## Which strain along [001] under uniaxial stress gives CsPbF3 (cubic perovskite) the mean nearest-neighbour distance I wanted

At what strain along [001] under uniaxial stress does CsPbF3 (cubic perovskite) reach a mean nearest-neighbour distance of 2.6027 Å, within 0.0003 Å? I worked it out with PBEsol calculations in GPAW 26.7.0. I can only run the calculations at -1.5, -0.75, 0, +0.75 and +1.5 %, so the answer has to come from one of those settings.

I started at 0 % and got 2.6011 Å. At this point the value is too low. Since stretching a crystal usually moves its atoms apart, I moved to +1.5 %, which gave 2.6027 Å. That falls inside the tolerance, and the search took two runs in total.